The aim was to identify the share of Te replaced by Se at which Cd2Pb3Te5 (C2/m) has a maximum zone-centre vibration frequency of 123 cm⁻¹, within 2 cm⁻¹. To this end, SevenNet-0 calculations were carried out with SevenNet. Only the settings 0, 20, 60, 80 and 100 % could be sampled in the calculations.

A value of 140 cm⁻¹ resulted from the initial run at 100 %.
The first run sat at the edge of the available settings and exceeded the target. The search therefore moved inward to 60 %, where the result was 129 cm⁻¹.
A linear estimate based on the last two results places the target near 38 %. The closest available setting is 20 %, at which 124 cm⁻¹ was obtained.
The deviation from the target of 123 cm⁻¹ is smaller than the tolerance, and the search was stopped at this point.